## Finding the share of Cd replaced by Zn at which CdSe (wurtzite) reaches a target Poisson's ratio

Calculations with PET-OMAD-S in UPET are used to find the share of Cd replaced by Zn at which the Poisson's ratio of CdSe (wurtzite) equals 0.3265 to within 0.0030. Within this work, runs are possible at 0, 25, 50, 75 and 100 % and at no other settings.

At 0 %, the first run yields 0.3734. A value that is too high at an end of the range leaves just one direction to go. So the search moves to 50 %. This run gives 0.3407. A straight line through the last two runs reaches the target at about 72 %. The nearest available setting is 75 %, and it gives 0.3270. The tolerance is satisfied at this point, which concludes the search.

Gathered here, in order of execution, are all the runs discussed in the preceding paragraphs.

| share replaced (%) | Poisson's ratio |
|---|---|
| 0 | 0.3734 |
| 50 | 0.3407 |
| 75 | 0.3270 |